At which biaxial strain in the (001) plane does the density of ZrO2 (Pca2_1) reach 5.97 g/cm³, within 0.01 g/cm³? Rigid-ion Morse calculations in LAMMPS 22 Jul 2025 answer this. Calculations are available only at the following settings: -3, -2, -1 and 0 %.

Starting at −3 %, the value comes out as 6.22 g/cm³.
The result is too high, and because stretching a crystal usually lowers its density, the next setting is −1 %. It yields 6.06 g/cm³.
A straight line through the two latest runs gives about +0.1 %. Rounded to the nearest setting, 0 %, the run yields 5.98 g/cm³.
The result meets the target of 5.97 g/cm³ within the tolerance, so no further run is needed. The search took three runs.